The task is to find, among 11 crystals with the antifluorite structure, one with a minimum optical phonon frequency of 253.73 cm⁻¹, within 9.00 cm⁻¹. Candidates are calculated one after another with PBEsol in Quantum ESPRESSO 7.5.

From earlier calculations we already know the mean nearest-neighbour distance of every candidate, as the following table shows.

```
candidate  mean nearest-neighbour distance (Å)
Rh2P                                     2.375
Mg2Pb                                    2.959
Be2C                                     1.866
Mg2Sn                                    2.915
Zn2Pb                                    2.811
Mg2C                                     2.347
Mg2Si                                    2.738
Mg2Ge                                    2.755
V2Co                                     2.371
Na2S                                     2.817
Ga2Pd                                    2.553
```

For crystals with the antifluorite structure, earlier results suggest that the minimum optical phonon frequency is mostly lower where the mean nearest-neighbour distance is larger. We use this as a guide.

Starting with Mg2Sn, we obtain 191.90 cm⁻¹.

The result is too low. Going to a smaller mean nearest-neighbour distance leads us to Mg2Ge (mean nearest-neighbour distance 2.755 Å), with a result of 215.72 cm⁻¹.

A linear estimate from the last two results places the target near a mean nearest-neighbour distance of 2.500 Å. The nearest remaining candidate is Ga2Pd (2.553 Å), which yields 161.56 cm⁻¹.

Contrary to the rule of thumb, Ga2Pd takes us away from the target. More than the mean nearest-neighbour distance is at play, so the search continues. Since the result is below the target, the next candidate should have a smaller mean nearest-neighbour distance. We choose Mg2C (2.347 Å), which gives 374.11 cm⁻¹.

From a straight line through the two most recent results, the target corresponds to a mean nearest-neighbour distance of about 2.464 Å. The closest remaining crystal is Rh2P (2.375 Å), with a result of 252.90 cm⁻¹.

This matches the target of 253.73 cm⁻¹ within the tolerance, so this crystal is the one we were looking for, found after five runs.